## Selecting from films with (001) faces that contain oxygen by electron affinity

This search goes through 15 films with (001) faces that contain oxygen, calculating the electron affinity of each in turn with LDA in VASP 6.6.1, until one reaches 4.25 eV within 0.10 eV. Prior to these calculations, PBEsol was used to relax the structures. Earlier calculations give the band gap of each candidate:

```
candidate,crystal structure,film,band gap (eV)
ZrTiO4(001),P2/c,12.7 Å,2.186
TaAlSeO3(001),–,"10 Å, Se at the surface",1.112
HfO2(001),rutile,6.4 Å,4.120
Ti3SO5(001),–,"14 Å, S at the surface",1.851
Ba2ZrO4(001),I4/mmm,20.2 Å,2.940
Ca3Mo3S4O8(001),–,"8 Å, S at the surface",1.602
TaInO4(001),P2/c,10.3 Å,2.680
CaMoO4(001),–,"8 Å, O at the surface",3.296
SiO2(001),P4_12_12,8.8 Å,3.526
TiO2(001),I4_1/amd,11.9 Å,1.299
NaVO3(001),C2/c,11.1 Å,2.896
ZrSiO4(001),I4_1/a,5.2 Å,4.130
LiGaO2(001),I4_1/amd,10.7 Å,1.514
ZrO2(001),P2_1/c,7.8 Å,3.777
TaAlTeO3(001),–,"10 Å, Te at the surface",0.185
```

For films with (001) faces that contain oxygen, a larger band gap has mostly gone with a smaller electron affinity in earlier results. The choice is guided by that.

First up: Ba2ZrO4(001), with an electron affinity of 1.21 eV. Since the result falls short of the target, TaAlTeO3(001) follows, with a smaller band gap of 0.185 eV, and yields 4.58 eV. With the value too high, TaAlSeO3(001) is tried next for its larger band gap of 1.112 eV. Result: 5.12 eV. Contrary to the rule of thumb, TaAlSeO3(001) takes the result away from the target, showing that band gap is not the whole story. Searching continues. With the value too high, ZrTiO4(001) is tried next for its larger band gap of 2.186 eV. Result: 4.27 eV. This crystal is the one sought, matching 4.25 eV. The search ends after four runs.